# Setting the band gap of Li8SnO6 (R-3) by adjusting the biaxial strain in the (10-10) plane

At what biaxial strain in the (10-10) plane does Li8SnO6 (R-3) reach a band gap of 4.25 eV, to within 0.03 eV? Calculations with PBEsol in VASP 6.6.1 answer this. Any answer must be taken from the settings that can actually be run, which are -2, -1, 0, +1 and +2 %.

The first run, at 0 %, gives 4.04 eV. That falls short of the target. To find out which way to go, we add a run at +2 %, and it gives 3.74 eV. The linear estimate based on the last two results is about −1.4 %, so the next run is at −1 %, the nearest available setting. It gives 4.15 eV. A linear estimate from the last two runs gives about −1.7 %. The nearest setting we can use is −2 %, and it yields 4.24 eV. The result lies within the tolerance, which ends the search after four runs.